### Share of Al replaced by In and the shear modulus of AlSiCN (P3m1)

We seek the share of Al replaced by In at which AlSiCN (P3m1) has a shear modulus of 151.0 GPa, within 4.0 GPa. The answer comes from r2SCAN calculations in VASP. Only the settings 0, 33.3, 66.7 and 100 % are available for runs.

A first run at 66.7 % gives 121.3 GPa.
This lies below the target. To learn which way to go, a second run follows at 0 %. It yields 158.5 GPa.
The results at 0 % and 66.7 % lie on either side of the target. The next setting, 33.3 %, lies between them. It gives 140.4 GPa.
No setting meets the target of 151.0 GPa. It falls between the results for 0 % and 33.3 %, which are neighbours. Both miss the tolerance. 0 % comes closest, at 158.5 GPa. Linear interpolation places the target near 14 %.